The aim of this part is to find the pressure at which the density of GaN5O14 (I-4) reaches 2.853 g/cm³, to within 0.020 g/cm³, using r2SCAN+D3(BJ) calculations in VASP 6.6.1. Only the settings 0, 1.5, 3 and 4.5 GPa were available for the runs.

The first run, at 0 GPa, gives 2.489 g/cm³. It is known that pressure raises the density. As the current value was too low, this pointed towards 1.5 GPa, and that run returned 2.702 g/cm³. A straight line through the last two runs reaches the target at about 2.6 GPa, so the next run was made at the nearest available setting, 3 GPa, which gives 2.846 g/cm³. This is close enough to the target of 2.853 g/cm³, so the search ended after three runs.